We searched among 12 crystals of space group Pmm2 for one with a maximum zone-centre phonon frequency without LO shift of 386 cm⁻¹, within 20 cm⁻¹, calculating the maximum zone-centre phonon frequency without LO shift of one candidate at a time with PBEsol in the unnamed plane-wave code. Earlier calculations had given the volume per atom for every candidate. These values are collected in the following table.

<table>
<tr><th>candidate</th><th>volume per atom (Å³)</th></tr>
<tr><td>ZrTi2VSi4</td><td>14.99</td></tr>
<tr><td>NbGe2Sn</td><td>23.94</td></tr>
<tr><td>Ti2TaWSi4</td><td>14.83</td></tr>
<tr><td>Al6Sb5P</td><td>27.51</td></tr>
<tr><td>Ga2In2Bi3As</td><td>32.23</td></tr>
<tr><td>CaTi2PbO6</td><td>12.67</td></tr>
<tr><td>Zn4SeS3</td><td>19.95</td></tr>
<tr><td>AgIrW2</td><td>15.15</td></tr>
<tr><td>La2Al3Pb</td><td>25.68</td></tr>
<tr><td>Al3InSb4</td><td>30.41</td></tr>
<tr><td>SrZrTiPbO6</td><td>13.31</td></tr>
<tr><td>Zn3CdO4</td><td>12.70</td></tr>
</table>

For crystals of space group Pmm2, earlier results indicated that a larger volume per atom mostly went with a lower maximum zone-centre phonon frequency without LO shift. We used this to choose among the candidates.

We began with SrZrTiPbO6 and obtained 785 cm⁻¹.

Being too high, the result led to the choice of Al3InSb4, a crystal with a larger volume per atom of 30.41 Å³, which yielded 324 cm⁻¹.

Drawing a straight line through the last two results, we estimated that the target lay at a volume per atom of about 28.11 Å³. The closest remaining candidate was Al6Sb5P (27.51 Å³), which gave 398 cm⁻¹.

This crystal met the target within the tolerance, and the search ended after three runs.